## Screening crystals of space group I-4 by band gap

Which of 8 crystals of space group I-4 has a band gap of 1.6 eV, within 0.1 eV? To answer this, HSE06 calculations in VASP were run for one candidate at a time. The volume per atom of each candidate was known from earlier calculations and is listed below.

| candidate | volume per atom (Å³) |
|---|---|
| ZnAgPO4 | 14.01 |
| Be2SiSnSb4 | 26.08 |
| ZnAgSbO4 | 16.97 |
| AlInAg2Se4 | 26.46 |
| AlGaAg2S4 | 21.51 |
| ZnAgAsO4 | 15.24 |
| Sc2CuAgS4 | 22.73 |
| MgHgSn2As4 | 27.95 |

The choice of candidates followed a trend seen in earlier results for crystals of space group I-4: where the volume per atom was larger, the band gap was mostly smaller.

For ZnAgPO4, the first candidate, the result was 3.5 eV. Too high. A larger volume per atom was sought, and Sc2CuAgS4, at 22.73 Å³, gave 2.5 eV. The result lay above the target. The next candidate, AlInAg2Se4, had a larger volume per atom (26.46 Å³) and gave 1.6 eV. With this result inside the tolerance, the crystal was identified and no further candidates were examined. The search used three runs.